## Locating a wanted band gap among crystals that contain magnesium

I ask which of 10 crystals that contain magnesium has a band gap of 3.42 eV, within 0.20 eV, and calculate the band gap for one candidate at a time with PBE0@PBE in GPAW 26.7.0. The structures used here had been relaxed beforehand with PBE, not with the method of the calculations themselves.

Known beforehand is the mean atomic mass of each candidate. It is listed here.

| candidate | structure | mean atomic mass (u) |
|---|---|---|
| MgHfAl2O6 | Imm2 | 35.28 |
| MgZn7O8 | Pm | 38.12 |
| MgZn5O6 | P-4m2 | 37.27 |
| SrMgTeSe | R3m | 79.62 |
| MgZnSiSnO6 | R3 | 33.25 |
| MgS | wurtzite | 28.18 |
| Mg7ZnO8 | P2/m | 22.72 |
| MgCd5Te5Se | Cm | 108.61 |
| MgZnPbS3 | Imm2 | 65.51 |
| Mg2ZnCdSe4 | Pm | 67.79 |

The choice is guided by a trend seen earlier for crystals that contain magnesium. Where the mean atomic mass is higher, the band gap is mostly smaller.

MgHfAl2O6 comes first and gives 6.50 eV.

The value exceeds the target. Next comes SrMgTeSe, with a higher mean atomic mass of 79.62 u, and it gives 3.19 eV.

A straight line through the last two results puts the target at a mean atomic mass of about 76.54 u. Of the candidates left, Mg2ZnCdSe4 comes nearest with 67.79 u, and it gives 3.12 eV.

With Mg2ZnCdSe4 the value moved the wrong way, which shows that mean atomic mass is not the only factor. I carry on. To bring the value up I take MgZnPbS3, whose mean atomic mass of 65.51 u is lower. It yields 1.96 eV.

Contrary to the rule of thumb, MgZnPbS3 lands further from the target. The mean atomic mass evidently does not decide everything, and the search goes on. Since the result lies below the target, I choose a candidate with a lower mean atomic mass. It is MgZn7O8 (38.12 u), and the result is 3.48 eV.

This is the crystal I was looking for.